The aim is to find, among 15 crystals that contain caesium, one with a band gap of 4.326 eV to within 0.200 eV. I compute the band gap for one candidate at a time using HSE06 in VASP. All structures were relaxed with PBE prior to the calculations reported here. I use the known mean atomic mass of the candidates, given below, to guide the search.

| candidate | structure | mean atomic mass (u) |
|---|---|---|
| Cs2NiF6 | Fm-3m | 48.72 |
| Cs2CuAsI6 | Fm-3m | 116.57 |
| CsMgCl3 | P6_3/mmc | 52.71 |
| Cs2SnI3Cl3 | Fmm2 | 96.84 |
| Cs2CdF4 | I4/mmm | 64.89 |
| Cs2KScV2O8 | P3m1 | 41.41 |
| CsRbZrCl6 | F-43m | 58.03 |
| CsK2ScV2O8 | P-3m1 | 34.71 |
| CsScPBr | R3m | 72.19 |
| Cs2SnPbICl5 | Pmmm | 89.59 |
| CsRbSr2Cl6 | Amm2 | 60.63 |
| Cs2Se3 | Cmc2_1 | 100.55 |
| CsNaS | P4/nmm | 62.65 |
| Cs2SnI6 | Fm-3m | 127.33 |
| Cs2Ni3Se4 | Fmmm | 84.20 |

In earlier results for crystals that contain caesium, candidates with a higher mean atomic mass mostly showed a smaller band gap. I choose the next candidate accordingly.

I begin with Cs2KScV2O8 and find a band gap of 4.571 eV. Since the value is too high, the next candidate should have a higher mean atomic mass. I take Cs2NiF6 (48.72 u), which yields 4.265 eV. I therefore take this crystal as the one I was looking for, since its result meets the target within the tolerance. In total I made two runs.